## A search among crystals of space group P3m1 for a given density

Among 10 crystals of space group P3m1, a crystal is sought whose density lies within 0.070 g/cm³ of 6.465 g/cm³. The density is obtained candidate by candidate from PBE calculations in VASP 6.6.1. The known values of mean atomic mass for the candidates are collected in the table below.

```
candidate    mean atomic mass (u)
AlPtIr                     138.09
V2AlCu                      48.10
TaSi2C3                     45.53
Zn2Cd4Se3S3                 76.12
ScAlGa4N6                   36.24
HfSi2Ge2C                   65.32
MgZn3Cd2O6                  45.10
Ga2PN                       46.11
TaGe2Sn                    111.23
In3B3Sb5As                  88.38
```

The choice among the candidates draws on earlier results for crystals of space group P3m1, in which those with a higher mean atomic mass mostly also have a higher density. The search started from AlPtIr, for which the calculated density is 15.588 g/cm³. The last result is too high, so a crystal with a lower mean atomic mass was taken next: MgZn3Cd2O6, with a mean atomic mass of 45.10 u. It gave 5.420 g/cm³. The last two results, taken on a straight line, point to a mean atomic mass of approximately 54.66 u. This is best matched among the remaining crystals by V2AlCu, with 48.10 u. The result was 5.840 g/cm³. Because the result is too low, a candidate with a higher mean atomic mass followed, namely HfSi2Ge2C with 65.32 u. The calculated value is 6.514 g/cm³. This crystal meets the requirement, and the search is accordingly closed.